At which isotropic strain does the pressure of BN (zinc blende) come to -20.3 GPa, within 2.0 GPa? This is determined by calculations with PBEsol in the unnamed code. The available settings are limited to -3, -2.5, -0.5, +1.5, +2, +2.5 and +3 %, and no runs are possible in between.

The initial calculation is made at +3 % and returns -29.0 GPa. The result so far is too low, and compressing the lattice raises the pressure. On that basis the search continues with +2.5 %, which returns -24.9 GPa. The last two runs, joined by a straight line, point to roughly +1.94 %. Run at +2 %: -20.5 GPa. The search ends here, since the result is close enough to the target. Total: three runs.